GaInSb2 (P3m1): setting the density through the choice of strain along [11-20] under uniaxial stress

I searched for the strain along [11-20] under uniaxial stress that gives GaInSb2 (P3m1) a density of 5.61 g/cm³, accepting a deviation of 0.01 g/cm³. All runs used PBEsol with GPAW 26.7.0. The available settings are limited to -1, 0, +1 and +2 %, so the answer has to be taken from among these.

At 0 %, the calculation gives 5.67 g/cm³. Because stretching a crystal usually lowers its density, and the current value is too high, the appropriate next step is +1 %. The run there gives 5.64 g/cm³. A straight line through the last two runs reaches the target at about +2.0 %. The nearest available setting is +2 %, which gave 5.61 g/cm³. This meets the target within the tolerance. The search is complete after three runs.